The question here is which of 10 crystals of space group Cm has a volume per atom of 16.4 Å³, within 0.5 Å³, with the volume per atom calculated for one candidate at a time at the PBEsol level in the unnamed code. Listed below is the known mean atomic mass of each candidate crystal.

```
candidate    mean atomic mass (u)
TiTaN2                         64
AlGa4SbP4                      55
Y3Al3In2N8                     43
ScAl2In3N6                     44
ScAlIn2N4                      45
Ba2Sr2CaO5                     57
Ga2In2BiP3                     84
Zr4Si7Ge                       53
Y3Ga3In2N8                     51
Ga2In2Sb3As                   101
```

Earlier results for crystals of space group Cm point to a common trend: where the mean atomic mass is higher, the volume per atom is mostly larger as well. This relation guided the choice of candidates.

1. The first calculation, for Ga2In2BiP3, returns 25.2 Å³.
2. Because the last value is too high, Ba2Sr2CaO5 is chosen next for its lower mean atomic mass of 57 u, yielding 17.7 Å³.
3. The value lies above the target, which points to a candidate whose mean atomic mass is lower. For Zr4Si7Ge, with 53 u, the result is 16.5 Å³.

This value matches the target of 16.4 Å³ within the tolerance, so this crystal is the one sought.